To find a crystal with a mean nearest-neighbour distance of 2.17 Å, within 0.03 Å, candidates from a set of 10 crystals that contain tin are calculated one by one. The calculations use r2SCAN in the unnamed code. Below, the candidates are listed with their mean atomic mass, which did not need to be calculated for the search.

| candidate | mean atomic mass (u) |
|---|---|
| Fe7Sn4 (P-6m2) | 78.7 |
| Au8Sn (I4/mmm) | 188.3 |
| HfSn3O8 (C222) | 55.2 |
| GeSnS2 (R-3m) | 63.9 |
| Sr5CaGeSnO2 (Amm2) | 70.2 |
| SnP (rock salt) | 74.8 |
| SiGeSn2O8 (Cmmm) | 38.8 |
| SnPb3O6 (R-3) | 83.6 |
| BaSnS2 (P2_1/c) | 80.0 |
| SnC (R3m) | 65.4 |

The choice of candidates is guided by earlier results for crystals that contain tin. In these, a higher mean atomic mass has mostly come with a larger mean nearest-neighbour distance.

The first candidate is Au8Sn, and its mean nearest-neighbour distance comes out as 2.92 Å.

The last result is too high, so a crystal with a lower mean atomic mass is next: SnPb3O6, whose mean atomic mass is 83.6 u. It gives 2.18 Å.

The search stops here, since this crystal is the one that was looked for.